# Target change in volume per atom among point defects in crystals that contain phosphorus

Among 8 point defects in crystals that contain phosphorus, one with a change in volume per atom of 1.39 %, within 0.10 %, was sought. Each candidate was calculated in turn with PBEsol+D3 in GPAW. Earlier calculations had already given the distance to the site's neighbours of every candidate. These values are listed below.

| candidate | crystal structure | defect | mean distance to neighbours (Å) |
|---|---|---|---|
| AlGa3P4 | P-43m | 8.33% Hg | 2.483 |
| Al2Ga2Sb2AsP | Pm | 25% Si | 2.522 |
| AlGa2InP4 | Cm | 25% Ge | 2.417 |
| Al2BAsP2 | I-4m2 | Ge-doped, cell of 30 atoms | 2.480 |
| Ga2In4As3P3 | P3m1 | 16.7% Se | 2.556 |
| GaB2P3 | Cmc2_1 | 25% Si | 2.226 |
| Al2AsP | R3m | 25% Ge, −1.2% biaxial strain in the (0001) plane | 2.437 |
| LiHgP | R3m | In-doped, +3% biaxial strain in the (111) plane, cell of 24 atoms | 2.637 |

The choice was guided by earlier results for point defects in crystals that contain phosphorus, in which a larger distance to the site's neighbours mostly went with a smaller change in volume per atom.

GaB2P3 with 25% Si came first and gave a change in volume per atom of 7.56 %.

Too high, so the search moved to a larger distance to the site's neighbours, choosing Al2Ga2Sb2AsP with 25% Si at 2.522 Å. It gave -0.79 %.

A straight line through the last two results put the target at a distance to the site's neighbours of about 2.445 Å. Of the candidates left, Al2AsP with 25% Ge came nearest, at 2.437 Å, and gave 1.44 %.

Al2AsP with 25% Ge met the target of 1.39 % with 1.44 %, after three runs.